Our target is a mean nearest-neighbour distance of 2.0439 Å for MgSnO2 (Imma), within 0.0010 Å. We vary the pressure and calculate each setting with PBE+D3(BJ) in VASP 6.6.1. We restrict the search to 0, 2, 4 and 8 GPa, since the setup allows runs at these settings only.

Our first run uses 0 GPa and returns 2.0574 Å. The last run leaves the value too high. It is known that pressure usually brings the atoms closer together. Accordingly, the next run takes 4 GPa, giving 2.0443 Å. This falls within the tolerance, which completes the search in two runs.